The aim of this search is to identify, among 9 crystals with the rutile structure, one whose mean nearest-neighbour distance equals 3.027 Å to within 0.040 Å. Each candidate was calculated individually with SIESTA at the AM05 level.

For all candidates, the mean atomic mass is available beforehand, as listed below.

<table>
<tr><th>candidate</th><th>mean atomic mass (u)</th></tr>
<tr><td>MnF2</td><td>31.0</td></tr>
<tr><td>ZrO2</td><td>41.1</td></tr>
<tr><td>SnBr2</td><td>92.8</td></tr>
<tr><td>CaBr2</td><td>66.6</td></tr>
<tr><td>WO2</td><td>71.9</td></tr>
<tr><td>FeF2</td><td>31.3</td></tr>
<tr><td>TiO2</td><td>26.6</td></tr>
<tr><td>HfO2</td><td>70.2</td></tr>
<tr><td>PbBr2</td><td>122.3</td></tr>
</table>

Earlier results for crystals with the rutile structure show that those with a higher mean atomic mass mostly have a larger mean nearest-neighbour distance, and this trend was used to guide the choice of candidates.

For HfO2, taken first, the result is 2.080 Å. The result is under the target, so we moved to SnBr2, a crystal with a higher mean atomic mass (92.8 u). Its value is 2.984 Å. Being below the target, this result points to a higher mean atomic mass. PbBr2, with 122.3 u, was therefore calculated next and gives 3.040 Å. The search thus ends with this crystal, whose value agrees with the target of 3.027 Å within the tolerance.